Calculations with PBEsol in VASP 6.6.1 are used to determine the biaxial strain in the (001) plane at which Sr2NbRuO6 (C2/m) has an in-plane stress of 4.2 GPa, within 0.4 GPa. Because the runs were restricted to -1.6, -0.8, +0.8 and +1.6 %, intermediate settings are not considered here.

Starting at +0.8 %, the calculation returns 2.0 GPa. It is known that more stretching needs more tensile stress. With the current value too low, the search therefore continues at +1.6 %, where the result is 4.0 GPa. That value is acceptable, and the search is complete.